**Setting the pressure to hit a target lattice parameter a for Rh3Pb2Se2 (R-3m)**

The lattice parameter a of Rh3Pb2Se2 (R-3m) should come to 5.6834 Å, within 0.0060 Å. I searched for the pressure that does this, using PBEsol in VASP. We can only run it at 0, 2, 4 and 8 GPa.

At 8 GPa, the result was 5.6011 Å. So far the value is too low. Since pressure usually shortens the lattice parameters, the next setting should be 2 GPa. It gives 5.6860 Å. This lies within the tolerance of the target. The search took two runs.